Which of the 14 crystals of three elements reaches an elastic constant C13 of 45.1 GPa, within 4.0 GPa, follows from calculations with PET-MAD-S 1.6 in UPET, run for one candidate at a time.

Each candidate already has a calculated mean nearest-neighbour distance from earlier work, listed here:

```
candidate  structure  mean nearest-neighbour distance (Å)
Ga5As4P        I-4m2                                 2.43
CaClF         P4/nmm                                 2.55
Tl3SbTe3         R3m                                 3.05
YAl2N3         P-3m1                                 2.14
Ti4CN2        I4/mmm                                 2.08
Cd5TeSe4       I-4m2                                 2.68
Al2In3Ag3      P-6m2                                 2.85
Zr3HfN4        P-6m2                                 2.27
Hf2SiN4        I-42d                                 1.84
Zr2W3N5        P-6m2                                 2.19
K2PtF4        P4/mmm                                 2.21
In5AsN4          R3m                                 2.20
TaNbTe8         P422                                 2.90
Ti6NbN7         R-3m                                 2.12
```

In earlier results for crystals of three elements, the elastic constant C13 is mostly lower when the mean nearest-neighbour distance is larger. The candidates are chosen with this in mind.

The search starts with Ti4CN2, whose elastic constant C13 comes out at 94.9 GPa.

The value is too high, so Ga5As4P, with a larger mean nearest-neighbour distance of 2.43 Å, comes next and gives 46.0 GPa.

This crystal is the one the search looks for, so the search stops here.